A crystal with a given work function among films with (0001) faces

We look among 9 films with (0001) faces for a work function of 4.16 eV within 0.07 eV, calculating one candidate after another with PBE in Quantum ESPRESSO 7.5.

From earlier calculations, the candidates have the following mean nearest-neighbour distances.

```json
[
  {"candidate": "Tc(0001)", "crystal structure": "hcp", "film": "4.4 Å", "mean nearest-neighbour distance (Å)": 2.544},
  {"candidate": "LiMg2(0001)", "crystal structure": "P6_3/mmc", "film": "15.1 Å", "mean nearest-neighbour distance (Å)": 3.093},
  {"candidate": "Ge4Cl(0001)", "crystal structure": "–", "film": "13 Å, H-capped, Cl at the surface", "mean nearest-neighbour distance (Å)": 2.363},
  {"candidate": "TaCo3(0001)", "crystal structure": "R-3m", "film": "4.2 Å", "mean nearest-neighbour distance (Å)": 2.440},
  {"candidate": "Zr2Ti9Sn(0001)", "crystal structure": "–", "film": "7 Å, Zr at the surface", "mean nearest-neighbour distance (Å)": 2.866},
  {"candidate": "GaP(0001)", "crystal structure": "–", "film": "13 Å, Ga at the surface", "mean nearest-neighbour distance (Å)": 2.339},
  {"candidate": "NiIr2(0001)", "crystal structure": "–", "film": "13 Å, Ir at the surface", "mean nearest-neighbour distance (Å)": 2.578},
  {"candidate": "ScCd3(0001)", "crystal structure": "P6_3/mmc", "film": "7.4 Å", "mean nearest-neighbour distance (Å)": 3.089},
  {"candidate": "La(0001)", "crystal structure": "P6_3/mmc", "film": "9.1 Å", "mean nearest-neighbour distance (Å)": 3.649}
]
```

Among films with (0001) faces, a larger mean nearest-neighbour distance has mostly gone with a smaller work function in earlier results, and the choice follows this.

The first run, for LiMg2(0001), gives 3.84 eV. Too low, hence ScCd3(0001), with mean nearest-neighbour distance 3.089 Å, which is smaller. It gives 3.99 eV. Too low. Next is Zr2Ti9Sn(0001), whose mean nearest-neighbour distance is smaller (2.866 Å). Result: 4.07 eV. A linear estimate places the target near a mean nearest-neighbour distance of 2.615 Å. Of the remaining candidates, NiIr2(0001) (2.578 Å) is closest and yields 5.52 eV. No remaining candidate lies in the required mean nearest-neighbour distance window of 2.578 Å to 2.866 Å, which follows from the results and the rule that guided the search. The search therefore stops here, after four runs. Closest was Zr2Ti9Sn(0001), at 4.07 eV.